To find which of 14 crystals that contain silver reaches a density of 11.34 g/cm³ within 0.30 g/cm³, the candidates are calculated in turn with PBE in VASP. The mean atomic mass of each candidate is already known and is listed below.

```
candidate	mean atomic mass (u)
InTl4AgH8 (Cmmm)	74.88
Ag2AuSn (Heusler)	132.85
Li12Ag3Hg (Pm-3m)	37.97
Cs2GaAgBr6 (Fm-3m)	92.28
GaAgTe2 (P-42_1m)	108.20
InAgO2 (P4/mmm)	63.67
Ag4Pd (Ccce)	107.58
AgIr3 (Cu3Au type)	171.13
NaAg2 (cubic Laves)	79.58
AgAu2Sb2 (I4/mmm)	149.07
SrAgSi3 (I4mm)	55.95
Cd2AgAuAs2 (R3m)	113.25
Ag2F (CdI2 type)	78.25
In2Cu3Ag3 (Pm)	92.99
```

Previous results for crystals that contain silver point to a common trend, in which candidates with a higher mean atomic mass mostly have a higher density. This trend is used to pick the next candidate.

1. Starting with Li12Ag3Hg, the calculated density is 3.73 g/cm³.
2. The result is below the target. The search therefore moves to a crystal with a higher mean atomic mass, GaAgTe2 (108.20 u), which gives 6.66 g/cm³.
3. Since the value is too low, a candidate with a higher mean atomic mass is chosen next. This is AgIr3, whose mean atomic mass is 171.13 u, and its result is 18.73 g/cm³.
4. The last two results, joined by a straight line, meet the target at a mean atomic mass of about 132.60 u. Of the remaining crystals, Ag2AuSn (132.85 u) is closest. It gives 11.22 g/cm³.

This value matches 11.34 g/cm³ within the tolerance, so this crystal is the one that was looked for.